The aim is to find, among 13 crystals that contain aluminium, one with an effective electron mass of 0.43 mₑ within 0.02 mₑ. Candidates are calculated one after the other with PBE in GPAW 26.7.0. The geometries were taken from an earlier relaxation with PBEsol. The following table gives each candidate with its minimum direct gap, taken from earlier calculations.

| candidate | minimum direct gap (eV) |
|---|---|
| AlNO4 (P3_221) | 5.816 |
| AlGa2SbAs2 (Pmn2_1) | 0.606 |
| Al2AsP (F-43m) | 1.414 |
| LuAlO3 (P-3m1) | 3.183 |
| AlGa2In3N6 (Cm) | 0.749 |
| Al2GaInS6 (R3) | 1.835 |
| ScAl2N3 (I-4m2) | 2.461 |
| ScAlN2 (P-4m2) | 2.917 |
| YAlO3 (cubic perovskite) | 3.479 |
| ScAl2InO6 (R3) | 3.594 |
| Sc2AlGaO6 (Cm) | 2.902 |
| ZnAl4CdO8 (F-43m) | 3.273 |
| Al7InN8 (P3m1) | 1.459 |

Since earlier results for crystals that contain aluminium mostly pair a larger minimum direct gap with a larger effective electron mass, the candidates are chosen accordingly.

1. For the first candidate, AlNO4, the effective electron mass comes out as 0.56 mₑ.
2. Being above the target, this calls for a smaller minimum direct gap. ScAl2InO6, at 3.594 eV, gives 0.42 mₑ.

This crystal meets the target of 0.43 mₑ within the tolerance, and the search stops.